Locating a specified volume per atom among crystals of space group F-43m

The task is to find which of 11 crystals of space group F-43m has a volume per atom of 28.54 Å³, within 0.70 Å³. The volume per atom is calculated for one candidate at a time with PBEsol in VASP 6.6.1. The table below gives the known mean atomic mass for every candidate.

```
candidate,mean atomic mass (u)
In8SbAs7,97.80
LaYMg4,54.17
NaInH4,23.64
H4NF,6.17
LaInPt4,172.34
GaIn7As8,92.05
VZn7Te8,95.59
CaMgF4,23.40
KBaLiZnF6,36.27
ZrNbFe4,67.92
LuInNi4,87.43
```

Among crystals of space group F-43m, a higher mean atomic mass mostly goes with a larger volume per atom, according to earlier results. This guides the choice of candidates. For KBaLiZnF6, the first candidate, the result is 13.00 Å³. With the value too low, In8SbAs7 follows, with a higher mean atomic mass of 97.80 u. It yields 28.97 Å³. With this value inside the tolerance, the crystal is the one sought, and the workflow finishes after two runs.